Choosing the pressure at which AlInAs2 (P-4m2) attains a required band gap

We want the pressure at which AlInAs2 (P-4m2) has a band gap of 1.29 eV, within 0.01 eV. To find it, runs are made with G0W0@PBE in ABINIT. The geometries were not relaxed with the method used here but beforehand with PBEsol. The choice of settings is limited to 0, 0.5, 1 and 2 GPa, and no further values can be calculated.

At 0 GPa, the starting point, the result is 1.25 eV. With the first run already at an end of the range and its value too low, there was just one direction left to go. Moving that way to 0.5 GPa gave 1.31 eV. No available setting meets the tolerance. The neighbouring settings 0 GPa and 0.5 GPa give results on either side of 1.29 eV, and the closest is 0.5 GPa, at 1.31 eV. Interpolating linearly between them, the target would be reached at roughly 0.33 GPa.